This page records a search among 12 crystals of space group P3m1 that contain palladium for a density of states near the Fermi level of 1.27 states/eV per atom (tolerance 0.04 states/eV per atom). Calculations were done one by one with PBEsol in VASP.

The table below gives the volume per atom of each candidate, taken from earlier calculations.

```
candidate   volume per atom (Å³)
InPd                       18.78
NiPd2PtSi2                 14.11
FeCoPd                     12.35
AgPdSnSb                   21.40
InNi3PdBi                  14.77
PdPtSbP                    18.05
AuPd2Sn2                   19.17
CuPdSnSb                   19.26
CuAuPdSn                   18.24
AuPdSnSb                   21.30
NiAuPd2                    14.32
MnFeNiPd                   11.36
```

I chose the next candidate using a trend from earlier results for crystals of space group P3m1 that contain palladium: where the volume per atom is larger, the density of states near the Fermi level is mostly lower.

I started with InNi3PdBi, which gives 0.64 states/eV per atom. Since the result is below the target, I picked MnFeNiPd, with a smaller volume per atom of 11.36 Å³. Its result is 1.28 states/eV per atom. This crystal is the match, and the search is finished after two runs.